**Target mean nearest-neighbour distance in crystals that contain silicon**

The task is to identify which of 13 crystals that contain silicon has a mean nearest-neighbour distance within 0.04 Å of 1.79 Å, calculating the mean nearest-neighbour distance with PET-MAD-S 1.6 in UPET for one candidate at a time.

The mean atomic mass of each candidate is known in advance:

```
candidate           mean atomic mass (u)
BaSr3Si8 (R32)                      52.1
ZrSi2N4 (Pm)                        29.1
ZrSi7C8 (P3m1)                      24.0
SiSn (I-4m2)                        73.4
Hf3SiSe8 (C2/m)                     99.6
Ti3TaZn2Si2 (Cmme)                  63.9
Si5Ge2C5 (Pmm2)                     28.8
ZrSi (zinc blende)                  59.7
Ti6VW3Si6 (P312)                    66.1
Si2GeSn (P31m)                      61.9
Mg2SiGeO6 (Cm)                      24.5
Mg4SiGe (P4/mmm)                    33.0
Si8Ge7C (Amm2)                      46.6
```

For crystals that contain silicon, earlier results indicate that the mean nearest-neighbour distance is mostly larger where the mean atomic mass is higher. The choice of candidates follows this trend. Candidate 1, SiSn, yields 2.78 Å. The result exceeds the target. Moving to a lower mean atomic mass, we take Mg2SiGeO6 (24.5 u), which gives 1.81 Å. With this result the crystal in question is found, after two runs.